# Selection from crystals of space group P4mm by formation energy

Which of 12 crystals of space group P4mm has a formation energy of −0.642 eV/atom within 0.080 eV/atom? To answer this, the formation energy was calculated candidate by candidate using PBEsol in Quantum ESPRESSO. Known values of the mean atomic mass for the candidates are as follows.

```
candidate   mean atomic mass (u)
ZrTiS2                        51
BaSrHfTiO6                    55
HfWMo2N2                      97
YScGa2N4                      41
AlAg2Pt2As                   118
BaYFeCuO5                     47
Zn3Ag3Au2                    114
ZnPdRuPb                     120
NiPtSiGe                      89
AlGaNiPd                      65
Ca2LaPC                       52
ZrTi2NbN4                     42
```

Earlier results for crystals of space group P4mm show that those with a higher mean atomic mass mostly have a higher formation energy. This trend guided the choice of candidates. The first candidate is ZrTiS2, with a formation energy of −1.503 eV/atom. Too low. Moving to a higher mean atomic mass, the next candidate is NiPtSiGe (89 u), which yields −0.421 eV/atom. Since the value exceeds the target, AlGaNiPd was taken next because of its lower mean atomic mass of 65 u. The result is −0.636 eV/atom. The result matches the target of −0.642 eV/atom within the tolerance, so this is the crystal sought.